Out of 10 crystals that contain iron, one with a volume per atom of 19.782 Å³ is wanted, within 0.300 Å³. The volume per atom of each candidate is calculated separately, with PBEsol in SIESTA 5.4.2.

The known mean atomic mass of all candidates is listed below.

```
candidate         structure  mean atomic mass (u)
FeNi3                  Pmmm                  58.0
LiFeP                P4/nmm                  31.3
MnFeBi2O6                R3                  62.5
TaFeSb         half-Heusler                 119.5
ZrInFeCo              F-43m                  80.2
Fe4Co5Pt               Cmmm                  71.3
Li2FeCuO4             I-4m2                  24.7
SrFeO3     cubic perovskite                  38.3
FeMo4Se8              F-43m                  82.4
FeCo3            Cu3Au type                  58.2
```

Among crystals that contain iron, a higher mean atomic mass has mostly gone together with a larger volume per atom in earlier results, and the search uses this to choose the next candidate. We start with SrFeO3, which gives 10.966 Å³. The result is below the target. We therefore move to a crystal with a higher mean atomic mass, namely FeMo4Se8 (82.4 u), which gives 19.852 Å³. With this result, the search for a crystal near 19.782 Å³ is complete.